**Finding the biaxial strain in the (001) plane at which Zn2CdO3 (Cmc2_1) reaches a target maximum zone-centre phonon frequency without LO shift**

At what biaxial strain in the (001) plane is the maximum zone-centre phonon frequency without LO shift of Zn2CdO3 (Cmc2_1) 496 cm⁻¹, to within 1 cm⁻¹? We find out with PET-OMat-S+D3(BJ) calculations in UPET. Runs are possible only at 0, +1, +2 and +3 %.

The first run, at 0 %, gives 518 cm⁻¹.

The first run sits at an end of the available range, and its value is too high. This leaves settings on one side only. The next run uses +2 % and gives 503 cm⁻¹.

A linear estimate places the target at about +2.9 %. Since +3 % is the nearest available setting, the next run uses it and gives 496 cm⁻¹.

The result is close enough to the target of 496 cm⁻¹. The search stops here.